The task is to determine the biaxial strain in the (001) plane that brings the density of Cd3Br4F2 (I4/mmm) to 4.159 g/cm³ within 0.009 g/cm³. All runs use PBEsol in the unnamed plane-wave code. The set of permitted settings is 0, +0.8, +1.6 and +2.4 %. Runs outside this set are not possible.

Starting at 0 %, the calculation gives 4.340 g/cm³. Value so far: too high. Known behaviour: stretching a crystal usually lowers its density. Next setting: +1.6 %, result 4.220 g/cm³. From a straight line through the two latest results, the target falls at roughly +2.41 %. The closest available setting is +2.4 %. It yields 4.162 g/cm³. This is within tolerance of the target, and the search ends.